The task is to pick, from 12 crystals that contain nitrogen, a crystal with an electron–phonon coupling constant of 0.39 within 0.03. We calculate the electron–phonon coupling constant with r2SCAN in the unnamed plane-wave code, one candidate at a time.

We begin from the Drude plasma energy of each candidate, known from earlier calculations and shown in the table below.

```
candidate  structure  Drude plasma energy (eV)
Ti2N          rutile                     3.913
HfTiN2        P4/mmm                     7.904
VWN              R3m                     3.955
YHfN2           R-3m                     6.399
Zr2CN         P4/mmm                     6.177
NbMoN           P3m1                     6.740
ZrWN            P3m1                     5.066
HfNbCN          P3m1                     3.121
TaWMoN3           R3                     6.101
TaVN            P3m1                     5.258
TiTaCN           R3m                     6.800
TiW2N3         P-6m2                     4.172
```

Earlier results for crystals that contain nitrogen show that those with a higher Drude plasma energy mostly have a larger electron–phonon coupling constant. This guides the choice of the next candidate.

For VWN, the first candidate, the result is 0.72. This is too high, so we turn to a crystal with a lower Drude plasma energy: HfNbCN, with 3.121 eV. It gives 0.29. Since the result is too low, we move to Ti2N, whose Drude plasma energy of 3.913 eV is higher. Its result is 0.37. That settles the search: this crystal is the one that was looked for.